Using LDA in VASP, I searched for the biaxial strain in the (0001) plane that brings the density of CuSbPCl (P3m1) to 5.35 g/cm³, within 0.01 g/cm³. The available settings are -2.25, -1.5, -0.75 and 0 %. No runs are possible between or beyond these values.

The search began at 0 %, with a result of 5.26 g/cm³. The value so far is too low. Since stretching a crystal usually lowers its density, I moved to -0.75 %, which gave 5.29 g/cm³. A straight line through the last two runs reaches the target at about -2.25 %. The nearest setting available is -2.25 %, and it gave 5.36 g/cm³. Since this lies within the tolerance, no further runs were needed. The search took three runs in total.